For WMoS4 (single layer), the aim was to find the share of S replaced by Te at which the mean nearest-neighbour distance came to 2.5513 Å, to within 0.0100 Å. This was done by calculations with PBE, using VASP. Calculations could be performed at 0, 25, 50, 75 and 100 %, and at these settings alone.

The search began at 50 %, where the value came out at 2.5145 Å. As the result lay below the target and the direction was not yet known, a second run was made at 25 %. This gave 2.4657 Å. By a linear estimate through the last two points, the target lay at about 69 %. At 75 %, the nearest setting that could be used, the result was 2.5778 Å. The search ended without success. Between the neighbouring settings 50 % and 75 % the result crossed the target of 2.5513 Å, but both values lay outside the tolerance. The nearer of the two was 75 %, at 2.5778 Å, and a straight line between them gave about 65 % for the target.